A target band gap among crystals that contain aluminium

Which of these 10 crystals that contain aluminium reaches a band gap of 1.0 eV, within 0.1 eV? We find out by running r2SCAN in GPAW 26.7.0 on one candidate after another. The geometries come from an earlier relaxation with PBE. We start from the known mean atomic mass of each candidate:

| candidate | structure | mean atomic mass (u) |
|---|---|---|
| Y3AlGa3InN8 | Pm | 45.61 |
| Al4Sb2AsP | Cm | 57.17 |
| Al4Sb3As | Amm2 | 68.52 |
| Al4Sb3As | P-4m2 | 68.52 |
| NbAl2Ga | I-4m2 | 54.15 |
| AlIn2BiP2 | P3m1 | 87.92 |
| ZnAl4CdO8 | C2/m | 29.55 |
| AlF3 | ReO3 type | 20.99 |
| AlGa2As3 | P3m1 | 65.20 |
| Al3InAs2N2 | P3m1 | 46.70 |

The choice is guided by earlier results for crystals that contain aluminium, in which those with a higher mean atomic mass mostly have a smaller band gap.

We begin with Al4Sb3As (Amm2), which gives 0.8 eV.

Below the target, so we choose AlGa2As3, whose mean atomic mass of 65.20 u is lower, and obtain 1.0 eV.

So this is the crystal we wanted, and the search ends here.